Search of crystals of the CsCl type for a set value of Fermi velocity

Which of 11 crystals of the CsCl type has a Fermi velocity of 3.15 ×10⁵ m/s, within 0.20 ×10⁵ m/s? To answer this, the Fermi velocity is calculated for one candidate at a time with PBE+SOC in Elk. Before these calculations, the crystal structures were relaxed with PBEsol.

The search is guided by the mean atomic mass, known for all candidates and given below.

| candidate | mean atomic mass (u) |
|---|---|
| LaAg | 123 |
| MgAg | 66 |
| YCu | 76 |
| YMg | 57 |
| SrTl | 146 |
| MnZn | 60 |
| ZrRu | 96 |
| SrMg | 56 |
| ScAg | 76 |
| HfRu | 140 |
| MnAu | 126 |

Previous work on crystals of the CsCl type shows that a higher mean atomic mass usually goes with a higher Fermi velocity. Within crystals of the CsCl type, this serves as a guide when choosing which candidate to calculate.

The first calculation, for ScAg, yields 4.38 ×10⁵ m/s.

This is too high, so the next candidate has a lower mean atomic mass: MnZn, with 60 u. It gives 3.10 ×10⁵ m/s.

This crystal matches the target within the tolerance and is the one sought.